Among 8 crystals of three elements, we look for a band gap of 4.6 eV, to within 0.1 eV, running PBE in VASP 6.6.1 for one candidate after another. Before the calculations, each structure was relaxed with PBEsol. Listed below: the known mean atomic mass of all candidates.

| candidate | structure | mean atomic mass (u) |
|---|---|---|
| Zr2Pb3O7 | I4/mmm | 76.34 |
| SnSiO4 | C222_1 | 35.13 |
| Hf2SiGe | Pmmm | 114.42 |
| ZrTi3O8 | I-42m | 30.23 |
| MgSiO3 | C2/m | 20.08 |
| Si5GeC4 | R3m | 26.11 |
| SiGe6Sn | P3m1 | 72.82 |
| InAuPd3 | Cm | 126.21 |

Guiding the choice is a trend from earlier results for crystals of three elements: those with a higher mean atomic mass mostly have a smaller band gap. A first calculation, for SiGe6Sn, returns 0.0 eV. Too low. Turning to a lower mean atomic mass, the next candidate is MgSiO3 (20.08 u), which gives 4.6 eV. The search ends here, after two runs: this crystal meets the target, 4.6 eV.